Among 9 crystals that contain lead, we want the one whose minimum direct gap lies within 0.100 eV of 1.625 eV. We calculate the minimum direct gap for one candidate at a time with r2SCAN, using VASP 6.6.1. Keep in mind that the geometries come from an earlier relaxation with PBEsol. Each candidate's mean atomic mass is known beforehand and appears in the table below.

| candidate | structure | mean atomic mass (u) |
|---|---|---|
| SrZr2PbO6 | P4/mmm | 57.3 |
| CdSnPb3S5 | I4mm | 101.3 |
| KTlPb2I6 | P4/mmm | 141.9 |
| ZrTa2PbSe8 | Cm | 107.7 |
| BaTi2PbO6 | Fm-3m | 53.6 |
| ZrAl2PbO6 | Imm2 | 44.8 |
| Sn3PbO8 | Cmmm | 57.6 |
| Li4Ti2SiPbO10 | P-4m2 | 28.8 |
| SrHf2PbS6 | Amm2 | 84.4 |

In earlier results for crystals that contain lead, candidates with a higher mean atomic mass mostly showed a smaller minimum direct gap. That trend guides the selection here.

Starting with Li4Ti2SiPbO10, we obtain 2.490 eV.

Too high. We move to a crystal with a higher mean atomic mass, namely BaTi2PbO6 (53.6 u), which gives 2.284 eV.

According to a straight line through the two most recent results, the target corresponds to a mean atomic mass of about 132.9 u. The candidate closest to this value is KTlPb2I6, with 141.9 u, and it produces 1.680 eV.

This crystal falls within the tolerance of the target, so the search ends with it.